We want the biaxial strain in its plane at which WS2 (single layer) has a mean nearest-neighbour distance of 2.412 Å, within 0.001 Å. The calculations for this are done with PBEsol in VASP. One practical point before we go on: calculations can be done only at 0, +1, +2 and +3 %.

We start at +3 % and get 2.419 Å. Our result is too high, so we need to move the setting. We know that stretching a crystal usually moves its atoms apart. That points us to +2 %, which gives 2.417 Å. Following a straight line through the last two runs, the target should be at about −0.5 %. So we try 0 %, the nearest available setting, and get 2.407 Å. With a straight line through the two latest results, we expect the target near +1.0 %. The nearest setting we have is +1 %, and there we get 2.411 Å. We have hit the target of 2.412 Å closely enough, so no more runs are needed. In total the search took four runs.